## The in-plane stress of NbMo3N4 (P-6m2) as a function of the biaxial strain in the (10-10) plane

At which biaxial strain in the (10-10) plane does the in-plane stress of NbMo3N4 (P-6m2) reach 8.85 GPa, within 2.00 GPa? We answer this with PBEsol calculations in VASP 6.6.1. The choice is restricted to the settings -2, -1, +1 and +2 %, since runs are possible at these values only.

Our first run is at −2 % and gives −16.58 GPa.

It is well established that more stretching needs more tensile stress. With the current value too low, the sensible next choice is +1 %, and it yields 7.50 GPa. Since this lies within the tolerance, no further runs are needed.